Our goal is an in-plane stress of −2.82 GPa for Ce3ZrO8 (C2/m), within 0.40 GPa, and the setting we can change is the biaxial strain in the (100) plane. We find it by running PET-OMat-S calculations in UPET. To answer this, we work with a short list of settings: -1.5, -0.75, +0.75 and +1.5 %. No other settings can be used for the runs.

The search starts at +1.5 %, where the result is 3.03 GPa. Let us use what we know from physics. The current value is too high, and more stretching needs more tensile stress. That points us toward −0.75 %, and the calculation gives −1.71 GPa. A linear estimate from the last two runs puts the target at about −1.28 %. The nearest setting we can use is −1.5 %, which gives −3.51 GPa. The search ends without a matching setting. The target of −2.82 GPa lies between the results for −1.5 % and −0.75 %, which are neighbouring settings, but neither result is within the tolerance. The closer of the two is −1.5 %, with −3.51 GPa. A straight line between the two results would reach the target at about −1.21 %.